The question is which of 11 crystals that contain magnesium has a maximum zone-centre phonon frequency without LO shift of 516 cm⁻¹, within 30 cm⁻¹. We calculate the maximum zone-centre phonon frequency without LO shift one candidate at a time with CHGNet 0.3.0 in the chgnet package.

From earlier calculations, the candidates have the following values of bulk modulus:

\begin{tabular}{lrr}
\hline
candidate & structure & bulk modulus (GPa) \\
\hline
Mg2CrSO8 & Amm2 & 49.5 \\
Mg2Sn & antifluorite & 38.4 \\
Mg3Cd & Cu3Au type & 35.3 \\
MgSnO3 & cubic perovskite & 198.3 \\
YMg & CsCl type & 47.2 \\
MgZnMo2O8 & P2 & 107.5 \\
MgZnTe2O8 & P2 & 106.0 \\
MgO & rock salt & 126.6 \\
MgAg3 & Cu3Au type & 57.4 \\
MgTaO3 & cubic perovskite & 184.1 \\
MgCuO2 & P3m1 & 100.6 \\
\hline
\end{tabular}

The choice is guided by earlier results for crystals that contain magnesium, where a higher bulk modulus usually came with a higher maximum zone-centre phonon frequency without LO shift.

For the first candidate, MgO, the maximum zone-centre phonon frequency without LO shift is 346 cm⁻¹. Below target, so on to MgTaO3, where the bulk modulus is higher (184.1 GPa). It gives 504 cm⁻¹. Done. MgTaO3 gives 504 cm⁻¹, close enough to 516 cm⁻¹, and it took two runs.